Out of 9 crystals that contain copper, one with a Debye temperature of 442 K is wanted, within 10 K. The Debye temperature of each candidate is calculated separately, with PBEsol in VASP.

The following table gives the volume per atom of the candidates, based on earlier calculations.

```
candidate      structure  volume per atom (Å³)
AlCuGe      half-Heusler                16.522
AlGaCu2Se4           I-4                21.431
Cu2SiO3           Cmc2_1                11.783
InCu2Ag            P-3m1                15.665
CuI             wurtzite                26.248
LaCu2Si2            Fmmm                16.601
Al3Cu               Cmmm                14.733
Al5CuRuW          P4/mmm                14.028
K3Cu3As2            R-3m                23.794
```

In earlier results for crystals that contain copper, the volume per atom and the Debye temperature mostly move in opposite directions, so that a larger volume per atom tends to mean a lower Debye temperature. The candidates are picked with this in mind. We start with K3Cu3As2, which gives 211 K. This is too low, so the next candidate has a smaller volume per atom: Al3Cu, whose volume per atom is 14.733 Å³. It gives 445 K. With this result, the search for a crystal near 442 K is complete.